### How to screen crystals that contain zirconium for a target Debye temperature

Using SevenNet-0 in SevenNet, we will calculate the Debye temperature of 9 crystals that contain zirconium one by one until we find one at 581.2 K, allowing a deviation of 10.0 K.

As a starting point, the known mean atomic mass of every candidate is listed in the table below.

| candidate | structure | mean atomic mass (u) |
|---|---|---|
| Ba8ZrHfO12 | R-3 | 71 |
| ZrV2 | cubic Laves | 64 |
| ZrHfTiN3 | P3m1 | 60 |
| ZrO2 | fluorite | 41 |
| ZrNbSi4 | P2/c | 49 |
| Ba2ZrTaO6 | Fm-3m | 64 |
| ZrNb3O8 | P2/m | 41 |
| ZrHfTi4N6 | C2/m | 45 |
| ZrTiW2Si4 | Pmm2 | 77 |

Since earlier results for crystals that contain zirconium show that a higher mean atomic mass mostly comes with a lower Debye temperature, the mean atomic mass gives us a hint about where to look. Starting with ZrHfTiN3, the calculation yields 516.8 K. That falls short, so the next candidate is ZrNbSi4, with a lower mean atomic mass of 49 u. Its result is 416.7 K. Contrary to expectation, ZrNbSi4 moved the result away from the target. The mean atomic mass alone does not decide the outcome, and the search goes on. Because the result is too low, we choose ZrO2, whose mean atomic mass of 41 u is lower. Its result is 584.2 K. This is the crystal we were looking for, so the search is finished.